Among 9 crystals that contain antimony, one with an effective hole mass of 0.156 mₑ within 0.020 mₑ is searched for. Each candidate is calculated in turn with PBEsol+U using VASP.

From previous calculations, the band gap is available for each candidate. These values are given below.

```
candidate              band gap (eV)
TiCdSb2S6 (R3)                   0.8
MgZnSi2Sb2As2 (C2)               0.4
SrEuMg4Sb4 (P2/m)                0.6
ZnSiSbAs (I2_12_12_1)            0.4
SrCaMg4Sb4 (P2/m)                0.7
TiZnSb2S6 (R3)                   0.7
CaTiSb2S6 (R3)                   0.7
BaSrMg4Sb4 (P2/m)                0.7
SrYbMg4Sb4 (P2/m)                0.6
```

Among crystals that contain antimony, a larger band gap has mostly been found together with a larger effective hole mass in earlier calculations, and the search is guided accordingly.

First, BaSrMg4Sb4 is calculated. Its effective hole mass is 0.217 mₑ. This is too high, so a crystal with a smaller band gap is taken next: SrYbMg4Sb4, with 0.6 eV. It gives 0.194 mₑ. Too high. A smaller band gap is chosen next, that of MgZnSi2Sb2As2 (0.4 eV), which yields 0.152 mₑ. With three runs made in total, this crystal is identified as the one sought.